We determine the pressure for which the lattice parameter c of Sr2MgTeO6 (P4/mmm) comes to 8.074 Å, within 0.010 Å, by a sequence of calculations with r2SCAN in the unnamed code. At settings other than 0, 2, 4 and 6 GPa, no runs could be done.

The search begins at 0 GPa, where the result is 8.276 Å. The current result is too high, and pressure usually shortens the lattice parameters. This fixes the side on which the next setting is chosen. At 4 GPa the calculation gives 8.132 Å. By a linear estimate based on the last two runs, the target lies at about 5.6 GPa. The next run is therefore at 6 GPa, with the result 8.071 Å. The result therefore agrees with the target of 8.074 Å within the tolerance, and no further run is needed.